## SrEuTi2O6 (Fm-3m): choice of pressure for a target density

Question: which pressure brings the density of SrEuTi2O6 (Fm-3m) to 6.238 g/cm³, within 0.020 g/cm³? Method: PET-OMat-S in UPET. The settings that can be computed are 0, 3, 6, 9 and 12 GPa.

The first run, at 0 GPa, gives 5.859 g/cm³.

The value so far is too low. It is known that pressure raises the density. The next setting is therefore 6 GPa. It gives 6.054 g/cm³.

The next setting comes from a straight line through the last two runs, which gives about 11.7 GPa. The nearest available choice is 12 GPa. The run there gives 6.231 g/cm³.

That is within the allowed distance from 6.238 g/cm³. The search is complete.